Using VASP 6.6.1 with r2SCAN, we search for the biaxial strain in the (100) plane at which CsP2H5O8 (P-1) reaches a density of 2.859 g/cm³, within 0.008 g/cm³. Calculations are available only at the following settings: -1.5, 0, +1.5 and +3 %.

A first run at 0 % yields 2.814 g/cm³. The value so far is too low. Since stretching a crystal usually lowers its density, the next setting should lie on the side this indicates, so we try −1.5 %. It gives 2.863 g/cm³. That is close enough to 2.859 g/cm³, and the search stops after two runs. By interpolation between the runs, we can estimate that exactly 2.859 g/cm³ is reached at about −1.38 %.